Among 13 crystals that contain oxygen, one with a band gap of 1.20 eV (tolerance 0.10 eV) is sought. Candidates are calculated one after the other with r2SCAN in the unnamed code. Known values of the mean atomic mass for the candidates are collected in this table.

| candidate | structure | mean atomic mass (u) |
|---|---|---|
| HfO3 | P2_1/m | 57 |
| MgO | Pm-3n | 20 |
| ScAlCO | P6_3mc | 25 |
| KTaO3 | cubic perovskite | 54 |
| SrLaAlO4 | I4mm | 45 |
| Mg3H4O5 | P-3m1 | 13 |
| SnO2 | P2_1/c | 50 |
| SiO2 | Pmma | 20 |
| LuBi2ClO4 | P4/mmm | 87 |
| Bi2S2O | P4/nmm | 100 |
| Ca2SeO | R-3m | 44 |
| CdAl2O4 | spinel | 33 |
| WO3 | P2_1/c | 58 |

For crystals that contain oxygen, previous results indicate that the band gap is mostly smaller where the mean atomic mass is higher. This trend is used to choose candidates.

The first candidate is SrLaAlO4, and its band gap comes out as 3.54 eV. The result lies above the target. We therefore move to a higher mean atomic mass and calculate Bi2S2O (100 u), which yields 1.19 eV. It matches the target of 1.20 eV within the tolerance, and the search stops after two runs.